### Target volume per atom of BaS (rock salt) and the corresponding strain along [001] under uniaxial stress

A volume per atom of 32.987 Å³, within 0.050 Å³, was sought for BaS (rock salt) by varying the strain along [001] under uniaxial stress. All runs were performed with PET-MAD-S 1.6 in UPET 0.3.1. Only the values -2, -1, 0, +1 and +2 % can be sampled in the calculations.

At 0 %, the first calculation yielded 33.071 Å³. Because stretching a crystal usually gives it more volume, a value that is too high indicates on which side the next setting should lie. Accordingly, -2 % was tried, with a result of 32.616 Å³. With the target enclosed by the runs at -2 % and 0 %, the setting -1 % was chosen in between. It yielded 32.844 Å³. Between -1 % and 0 %, two neighbouring settings, the target of 32.987 Å³ is passed, but neither result lies within the tolerance. The nearer one belongs to 0 % and amounts to 33.071 Å³. On a straight line between the two, the target would be reached at about -0.4 %.